## Which of the crystals that contain vanadium has the density of states near the Fermi level we need

To find which of 13 crystals that contain vanadium has a density of states near the Fermi level within 0.020 states/eV per atom of 0.944 states/eV per atom, I calculated the candidates in turn with PBEsol+SOC, using VASP. The crystal structures I started from were relaxed with r2SCAN.

These are the candidates, each with its known mean atomic mass:

| candidate | mean atomic mass (u) |
|---|---|
| VAu3 (Cu3Au type) | 160.46 |
| VRu (Imma) | 76.01 |
| VSi2 (P6_422) | 35.70 |
| V3Pd2 (I4/mmm) | 73.13 |
| VGe2 (P6_222) | 65.40 |
| HfNbV2N4 (P4/mmm) | 53.66 |
| V2O3 (R-3c) | 29.98 |
| VS (NiAs type) | 41.50 |
| VPt (CsCl type) | 123.01 |
| KBaV2O6 (Fm-3m) | 37.43 |
| Sr2VO4 (I4/mmm) | 41.45 |
| ZrTi2VN2 (Amm2) | 44.32 |
| VO2 (rutile) | 27.65 |

The choice was guided by earlier results on crystals that contain vanadium: those with a higher mean atomic mass mostly also have a higher density of states near the Fermi level.

I started with Sr2VO4, whose density of states near the Fermi level came out at 0.323 states/eV per atom. Too low. Next I took VPt, whose mean atomic mass is higher (123.01 u), and got 1.697 states/eV per atom. From a linear estimate based on the last two results, the target should be near a mean atomic mass of 78.31 u. The closest remaining candidate is VRu, at 76.01 u, which gave 0.928 states/eV per atom. That makes this the crystal I was after, matching 0.944 states/eV per atom closely enough.